### Tuning the minimum direct gap of BN (Fmm2) by pressure

At which pressure does the minimum direct gap of BN (Fmm2) come to 6.23 eV, within 0.01 eV? We answer this with calculations using G0W0@PBE in VASP 6.6.1. A relaxation with rev-vdW-DF2 precedes these calculations and fixes the structures. We restrict the calculations to the settings 0, 1, 2 and 4 GPa, since the setup admits no others.

The first run, at 2 GPa, gives 6.14 eV. This is too low, and one run does not show which way to go, so we make a second run at 0 GPa. It gives 6.23 eV. This is close enough to the target of 6.23 eV, and the protocol ends after two runs.